**Volume per atom of Ni4B3 (Pnma) as a function of biaxial strain in the (001) plane**

Target: a volume per atom of 8.04 Å³ for Ni4B3 (Pnma), within 0.01 Å³. Setting: biaxial strain in the (001) plane. Method: PET-MAD-S 1.6 in UPET. The available settings are limited to -3, -2, -1 and 0 %.

We start at 0 %, which gives 8.19 Å³. So far the result is too high, and stretching a crystal usually gives it more volume. That points to −2 %, and the run there gives 8.04 Å³. That is within tolerance of the target, so the search stops here after two runs.